# Candidates from crystals of space group P2_13 for a required volume per atom

Using r2SCAN in the unnamed plane-wave code, calculate the volume per atom of 11 crystals of space group P2_13 one by one until one comes to 11.802 Å³ within 0.200 Å³.

The table gives the mean atomic mass of every candidate, already known before the search.

| candidate | mean atomic mass (u) |
|---|---|
| HfSO | 76 |
| AlNi | 43 |
| GeSeO | 56 |
| NbGe | 83 |
| CrSi | 40 |
| MoGe | 84 |
| OsPb | 199 |
| OsSi | 109 |
| PtGe | 134 |
| TaGe | 127 |
| RhGe | 88 |

Past results for crystals of space group P2_13: where the mean atomic mass is higher, the volume per atom is mostly larger too. Choosing candidates on that basis. Began with PtGe and got 16.490 Å³. Result above target. Next candidate CrSi, whose mean atomic mass of 40 u is lower. It gives 11.833 Å³. This crystal meets the target of 11.802 Å³. Search ended after two runs.